## Searching films with (010) faces for a chosen net spin moment per atom

Among 9 films with (010) faces, one with a net spin moment per atom of 0.5 μB within 0.1 μB is the goal. We compute the net spin moment per atom candidate by candidate with PBE in Quantum ESPRESSO 7.5.

Earlier calculations give the density of states near the Fermi level of each candidate, as the table below lists.

```
candidate        crystal structure                     film  DOS within 0.2 eV of the Fermi level (states/eV per atom)
Cr2SbAs(010)                     –   7 Å, Sb at the surface                                                        0.7
HfTi2TaSi4(010)                  –  10 Å, Ta at the surface                                                        0.7
Zr2Ti2VN5(010)                Immm                    8.8 Å                                                        0.5
FeCoB(010)                    Ima2                    7.6 Å                                                        0.8
MnIrSi(010)                   Pnma                    5.8 Å                                                        0.7
MnFe2(010)                    Cmmm                    8.0 Å                                                        1.2
TaVO4(010)                    Cmmm                    6.7 Å                                                        0.5
ZrTiCrN3(010)                 Imm2                    4.4 Å                                                        0.4
CrFeTe2(010)                  Imm2                    5.7 Å                                                        0.7
```

Among films with (010) faces, a higher density of states near the Fermi level mostly goes with a larger net spin moment per atom, as earlier results show. The search uses this to pick candidates. For the first candidate, Cr2SbAs(010), the calculation gives 1.4 μB. Too high, so we pick a crystal with a lower density of states near the Fermi level. The choice is ZrTiCrN3(010), at 0.4 states/eV per atom, which gives 0.5 μB. This crystal is the one the search looks for, so the search ends.